I want to find the pressure at which GaAlN2 (R-3m) has a lattice parameter c of 14.24 Å, within 0.01 Å. For this I use PET-OMat-S in UPET. I can only run the calculation at 0, 3, 6 and 12 GPa, so I will restrict the search to these settings.

At 6 GPa I obtain 14.34 Å. I have a value that is too high. Because pressure usually shortens the lattice parameters, the next setting to try is 12 GPa, and it yields 14.24 Å. This is close enough to the target of 14.24 Å, and the search ends after two runs.